**Finding the strain along [010] under uniaxial stress that gives Al3Ga3P5N (Cm) a chosen mean nearest-neighbour distance**

For Al3Ga3P5N (Cm) I look for the strain along [010] under uniaxial stress at which the mean nearest-neighbour distance comes to 2.2462 Å, within 0.0004 Å, using PBE calculations in SIESTA. Runs are possible at 0, +1, +2 and +3 %, and at no other settings.

At +1 % I obtain 2.2494 Å.

So far the result is too high, and I know that stretching a crystal usually moves its atoms apart. That points me to 0 %. It gives 2.2464 Å. That meets the target 2.2462 Å within the tolerance, and I stop.